Using MACE and MACE-MPA-0, we search for the biaxial strain in the (100) plane at which In2Cd3SiO8 (Cm) reaches a volume per atom of 13.76 Å³ within 0.03 Å³. Calculations are available only at the following settings: -2, -1, 0, +1 and +2 %.

We begin at 0 % and obtain 13.60 Å³. The value so far is too low. Because stretching a crystal usually gives it more volume, the next setting should lie on the side this indicates, so we try +2 %. It gives 13.96 Å³. A straight line through the last two runs reaches the target at about +0.9 %. The nearest available setting is +1 %, which gives 13.78 Å³. Since this result is within the tolerance of the target, no further run is needed.